Wanted is the pressure at which the lattice parameter a of InN (wurtzite) comes to 3.502 Å, give or take 0.002 Å. The answer comes from calculations with LDA in SIESTA. Runs are possible only at 0, 1.5, 3 and 6 GPa.

The first run is at 0 GPa and gives 3.526 Å. So far the value is too high. It is known that pressure usually shortens the lattice parameters. This points to 1.5 GPa as the next setting. The result is 3.513 Å. By a straight line through the last two results, the target lies at about 2.8 GPa. The nearest setting available is 3 GPa. There the result is 3.502 Å. This matches the target of 3.502 Å within the tolerance. The search stops here.